Finding the pressure that gives ZnS (R3m) a chosen lattice parameter c

What pressure brings the lattice parameter c of ZnS (R3m) to 45.7004 Å? We accept anything within 0.0700 Å and find it with PET-MAD-S 1.6 calculations in UPET. The list of possible settings is short: 0, 3, 6 and 9 GPa. Nothing outside that list can be run.

First we try 3 GPa. The result is 46.2033 Å.

Here the physics tells us where to go: pressure usually shortens the lattice parameters. Our value is too high, so we step to 6 GPa and get 45.7325 Å.

That is within the tolerance of the target, so the search ends here.